I wanted to find which of 10 crystals that contain gallium has a band gap of 2.640 eV, within 0.100 eV, calculating the band gap for one candidate at a time with AM05 in SIESTA. Structural relaxation was done separately, with PBEsol, before these runs. The candidates and their known mean atomic mass are as follows.

\begin{tabular}{lr}
\hline
candidate & mean atomic mass (u) \\
\hline
Al2GaSb2As (I-4m2) & 74 \\
ScAlGaInO6 (R3) & 35 \\
AlGaIn2P4 (I-4) & 56 \\
MgGa4CdO8 (F-43m) & 39 \\
AlGaO3 (C2/m) & 29 \\
Sc2GaN3 (I4/mmm) & 34 \\
AlGa2In2As5 (R3m) & 77 \\
AlGa2InO6 (R3) & 38 \\
ScGaO3 (P6\_3/mmc) & 33 \\
Al3Ga3As2P4 (Cm) & 47 \\
\hline
\end{tabular}

Among crystals that contain gallium, earlier results indicate that a higher mean atomic mass usually comes with a smaller band gap. This tells me which candidate to try.

My first calculation was for ScAlGaInO6. It gave 3.071 eV. The result is above the target. Next came MgGa4CdO8, with a higher mean atomic mass of 39 u, which gave 2.341 eV. The two latest results, joined by a straight line, point to a mean atomic mass of roughly 37 u. I chose AlGa2InO6, whose mean atomic mass of 38 u is closest, and got 2.599 eV. This is the crystal the search was meant to find, and no further candidates need checking.